The task here is to find, among 10 oxygen-doped crystals, a crystal whose change in volume per atom is 0.86 % within 0.04 %. Each candidate is calculated in turn with PBE in the unnamed plane-wave code.

The table below lists the distance to the site's neighbours of each candidate, as known from earlier calculations.

<table>
<tr><th>candidate</th><th>crystal structure</th><th>defect</th><th>mean distance to neighbours (Å)</th></tr>
<tr><td>ZrTiN2</td><td>R-3m</td><td>O-doped, cell of 32 atoms</td><td>2.2929</td></tr>
<tr><td>TaNb3AsP3</td><td>Cm</td><td>O-doped, cell of 24 atoms</td><td>2.4460</td></tr>
<tr><td>GaIn5N6</td><td>Pmm2</td><td>O-doped, cell of 24 atoms</td><td>2.2347</td></tr>
<tr><td>MgGeN2</td><td>R3m</td><td>O-doped, cell of 64 atoms</td><td>1.8546</td></tr>
<tr><td>AlN</td><td>wurtzite</td><td>O-doped, cell of 48 atoms</td><td>1.9708</td></tr>
<tr><td>HfTa2C3</td><td>Immm</td><td>O-doped, cell of 30 atoms</td><td>2.3628</td></tr>
<tr><td>In2AsN</td><td>R3m</td><td>O-doped, −2% biaxial strain in the (0001) plane, cell of 28 atoms</td><td>2.3397</td></tr>
<tr><td>YSc4InN6</td><td>C2</td><td>O-doped, cell of 36 atoms</td><td>2.3632</td></tr>
<tr><td>Sc5In2N7</td><td>C2/m</td><td>O-doped, cell of 28 atoms</td><td>2.3121</td></tr>
<tr><td>Nb4PC2S</td><td>P-6m2</td><td>O-doped, +2.4% biaxial strain in the (0001) plane, cell of 32 atoms</td><td>2.4430</td></tr>
</table>

To guide the choice, we rely on earlier results for oxygen-doped crystals: in these, a larger distance to the site's neighbours is mostly found together with a smaller change in volume per atom. Our first calculation is for O-doped Nb4PC2S, and the result is 0.41 %. We are below the target, so a crystal with a smaller distance to the site's neighbours comes next. For O-doped In2AsN, with 2.3397 Å, the value is 0.21 %. For O-doped In2AsN the value has moved the wrong way, although the distance to the site's neighbours suggested otherwise. This is a reminder that the distance to the site's neighbours is only a rough guide, and the search continues. We are below the target, so a crystal with a smaller distance to the site's neighbours comes next. For O-doped GaIn5N6, with 2.2347 Å, the value is 0.84 %. This value lies within the tolerance of the target, so this crystal is the one we were looking for.